The aim is to find, among 10 crystals of space group C2/m that contain oxygen, one with a band gap of 2.1 eV within 0.1 eV. Candidates are calculated one by one using LDA in CP2K 2026.2. Before these calculations, all structures had been relaxed with r2SCAN.

Below, the candidates are listed together with their mean atomic mass, which is known beforehand.

<table>
<tr><th>candidate</th><th>mean atomic mass (u)</th></tr>
<tr><td>Mg2Sb2O7</td><td>37</td></tr>
<tr><td>Mg2P2O7</td><td>20</td></tr>
<tr><td>AlGa2Ag3O6</td><td>49</td></tr>
<tr><td>Ga2O3</td><td>37</td></tr>
<tr><td>Mg2As2O7</td><td>28</td></tr>
<tr><td>Mg2Bi2O7</td><td>53</td></tr>
<tr><td>AlIn2Cu3O6</td><td>45</td></tr>
<tr><td>MgMnO2</td><td>28</td></tr>
<tr><td>GaIn2Cu3O6</td><td>49</td></tr>
<tr><td>MnH4Cl2O2</td><td>18</td></tr>
</table>

The choice of candidate is guided by earlier results for crystals of space group C2/m that contain oxygen: in these, the mean atomic mass and band gap mostly move in opposite directions, so a higher mean atomic mass points to a smaller band gap. The calculation for GaIn2Cu3O6, the first candidate, yields a band gap of 0.4 eV. Too low. The next choice is Mg2Sb2O7, whose mean atomic mass of 37 u is lower, and it yields 2.1 eV. This crystal meets the target of 2.1 eV, which concludes the search after two runs.